Search among yttrium-doped crystals that contain oxygen for a target change in volume per atom

This search covers 12 yttrium-doped crystals that contain oxygen. The target is a change in volume per atom of 2.19 %, within 0.20 %, calculated with PBEsol in VASP for one candidate at a time.

For each candidate, previous calculations provide the distance to the site's neighbours, as shown below.

\begin{tabular}{lrrr}
\hline
candidate & crystal structure & defect & mean distance to neighbours (Å) \\
\hline
LaTiNO2 & I2\_12\_12\_1 & Y-doped, cell of 30 atoms & 2.346 \\
LaCeO2 & R-3m & Y-doped, cell of 28 atoms & 2.389 \\
Hf2SiSnO8 & I-4m2 & Y-doped, cell of 24 atoms & 2.149 \\
SnO2 & P4\_2/mnm & Y-doped, cell of 24 atoms & 2.205 \\
Ba3Hf2SnO9 & P4/mmm & Y-doped, cell of 30 atoms & 2.821 \\
MgO & rock salt & Y-doped, cell of 54 atoms & 2.204 \\
ZrHf2SnO8 & Pmmm & Y-doped, cell of 24 atoms & 2.212 \\
Sr2ZrHfO6 & I4/m & Y-doped, cell of 30 atoms & 2.599 \\
Ba2H3NO6 & P-62m & Y-doped, cell of 24 atoms & 2.586 \\
TiO2 & I4\_1/amd & Y-doped, cell of 54 atoms & 2.162 \\
MgZn3O4 & P3m1 & Y-doped, cell of 32 atoms & 2.116 \\
La2Ti2SiO9 & C2/m & Y-doped, cell of 28 atoms & 2.400 \\
\hline
\end{tabular}

For yttrium-doped crystals that contain oxygen, previous results indicate that the change in volume per atom is mostly smaller where the distance to the site's neighbours is larger. Candidates are chosen accordingly. Starting with Y-doped Hf2SiSnO8, the result is 3.37 %. This is too high, so a crystal with a larger distance to the site's neighbours is taken next: Y-doped ZrHf2SnO8, whose distance to the site's neighbours is 2.212 Å. It gives 2.86 %. By a linear estimate from the last two results, the target corresponds to a distance to the site's neighbours of about 2.295 Å. The nearest remaining candidate is Y-doped LaTiNO2, at 2.346 Å. It gives -0.87 %. The search ends here without a match. On the results so far and the rule guiding the search, the sought crystal should have a distance to the site's neighbours between 2.212 Å and 2.346 Å, but none of the untried candidates falls in that range. The nearest result was that of Y-doped ZrHf2SnO8, at 2.86 %.